Sought: one of 13 crystals of three elements with a band gap of 2.0 eV, within 0.2 eV. Candidates are calculated one at a time with PBE in ABINIT. Values of the formation energy, taken from earlier calculations, are listed for all candidates.

| candidate | structure | formation energy (eV/atom) |
|---|---|---|
| Al3BiO6 | Pm | −2.243 |
| TaAlO4 | I-4m2 | −2.864 |
| LiSbO2 | R-3m | −1.200 |
| Al6Co2Ni | P-3m1 | −0.340 |
| Na2WO4 | spinel | −2.161 |
| Cr3GeN | R-3m | −0.214 |
| CdPbTe2 | P3m1 | −0.328 |
| HfSiO4 | F-43m | −3.035 |
| Mg3ZnO4 | Cm | −2.308 |
| WMo2C3 | P-6m2 | −0.192 |
| InNi2Bi | Pmn2_1 | −0.006 |
| Ca2AsF | P-3m1 | −1.839 |
| Sr2NCl | R-3m | −1.462 |

The choice is guided by earlier results for crystals of three elements: a higher formation energy usually comes with a smaller band gap.

Starting with CdPbTe2 gives a band gap of 0.8 eV. The value falls short of the target, so the next candidate has a lower formation energy. LiSbO2, at −1.200 eV/atom, gives 0.6 eV. Contrary to the rule of thumb, the result for LiSbO2 moved away from the target, which shows that formation energy is not all that counts. Since the result is below the target, a crystal with a lower formation energy is chosen next. This is Na2WO4, whose formation energy is −2.161 eV/atom, and it gives 5.0 eV. Following a linear estimate, the target should lie at a formation energy of about −1.506 eV/atom. No remaining crystal is closer to this than Sr2NCl, at −1.462 eV/atom. Its result is 1.9 eV. That is close enough to the target, and this crystal is the one looked for.